Finding the biaxial strain in the (11-20) plane that gives GaN (wurtzite) a chosen minimum direct gap

Here the biaxial strain in the (11-20) plane serves as the setting to be tuned. The goal is a minimum direct gap of 1.338 eV for GaN (wurtzite), within 0.030 eV, as calculated with PBE+D3(BJ) in CP2K 2026.2. The search is restricted to 0, +1.2, +2.4 and +3.6 %, since runs are possible at these settings alone.

At 0 %, the result is 1.745 eV. The first run was made at an extreme setting. Its result was too high. This left only the settings on one side as candidates. The next choice was +1.2 %, which gave 1.542 eV.

A linear estimate from the last two results points to about +2.4 %. The run at +2.4 %, the closest available setting, gives 1.329 eV. The result meets the target of 1.338 eV within the tolerance. No further run is needed, and the search ends after three runs.